Strain along [111] under uniaxial stress as a handle on the transverse strain of InP (zinc blende)

Let's find, for InP (zinc blende), the strain along [111] under uniaxial stress at which the transverse strain is 0.225 %, allowing 0.050 % either way. The calculations are done with PBE+D3(BJ) in CP2K. Before guessing, remember that the setting can only be -2, -1, +1 and +2 %, because those are the runs we are able to do.

Starting with +2 %, the result is -0.451 %. We are too low at this point. The physics helps here: a crystal that is stretched in one direction usually shrinks across it. So we move to +1 %, and that gives -0.231 %. If the change were linear, the target would be at about -1.1 %. Nearest to that is -1 %, and the run there gives 0.240 %. So we are within the tolerance of the target and can stop here.